The lattice parameter c of HgPbS2 (R3m) depends on the pressure, and the task is to find the setting at which it equals 20.63 Å within 0.02 Å. All calculations use PET-MAD-S 1.6+D3(BJ) in UPET. It should be kept in mind that the runs are restricted to the settings 0, 1.5, 3, 4.5 and 6 GPa.

The first calculation, at 6 GPa, gives 20.41 Å. Pressure usually shortens the lattice parameters, as is known from physics. With the current value too low, this fixes the side on which the next setting lies, and 4.5 GPa was therefore run. Its result was 20.48 Å.

The last two runs define a straight line that crosses the target at about 1.3 GPa. Of the available settings, 1.5 GPa is closest, and it yields 20.63 Å. This is within the tolerance, and the search ends here after three runs.

The runs discussed so far are summarised in the table below, which keeps the order in which they were performed.

```
pressure (GPa)  c (Å)
6               20.41
4.5             20.48
1.5             20.63
```